**Screening crystals with the half-Heusler structure by band gap**

Here the task is to find, among 11 crystals with the half-Heusler structure, a crystal with a band gap of 1.98 eV, within 0.08 eV. The band gap is calculated in FLEUR with PW91, candidate by candidate. Relaxation of the crystal structures had been done with PBEsol before the present calculations. The search can draw on the mean atomic mass of each candidate, already known and given in the table below.

```
candidate,mean atomic mass (u)
KNaTe,63
MgCuBi,99
HfCoSi,89
ZrPtGe,120
LiZnP,34
MnPtSn,123
MgNiBi,97
ScPtSb,121
ScPdSb,91
RbNaTe,79
MgMnBi,96
```

Earlier results for crystals with the half-Heusler structure show that those with a higher mean atomic mass mostly have a smaller band gap. This relation guides the choice among the candidates.

The calculation for the first candidate, ScPtSb, yields 0.68 eV.

The value falls short of the target, so the search moves to a lower mean atomic mass, taking RbNaTe (79 u). Its result is 1.99 eV.

The result agrees with 1.98 eV within the tolerance, which identifies this crystal as the one sought.